For ZrB2 (P6/mmm), the strain along [11-20] under uniaxial stress giving a density of 6.05 g/cm³, within 0.01 g/cm³, was sought. The runs used PET-MAD-S 1.6 in UPET. Runs were available for -0.8, 0, +0.8 and +1.6 %, and only for these.

Starting at 0 %, the calculation returned 6.09 g/cm³.

It is known that stretching a crystal usually lowers its density. With the value too high, +0.8 % was chosen next and gave 6.05 g/cm³. The search ended here, since the result was within the tolerance.